Runs with PBE in SIESTA 5.4.2 determine at which pressure the volume per atom of Y2TaNbO8 (P2) comes to 11.9 Å³, within 0.1 Å³. No settings other than 0, 4, 8 and 12 GPa are available for runs.

At 0 GPa the result is 12.5 Å³. The current value is too high. It is known that pressure lowers the volume per atom. The next setting is therefore 4 GPa, giving 12.2 Å³.

Taking the last two runs as a straight line, the target falls at about 8.0 GPa. The closest setting available, 8 GPa, yields 11.9 Å³. That is close enough to the target, so the search stops here.

Each run described above appears in the following table, in chronological order.

| pressure (GPa) | volume per atom (Å³) |
|---|---|
| 0 | 12.5 |
| 4 | 12.2 |
| 8 | 11.9 |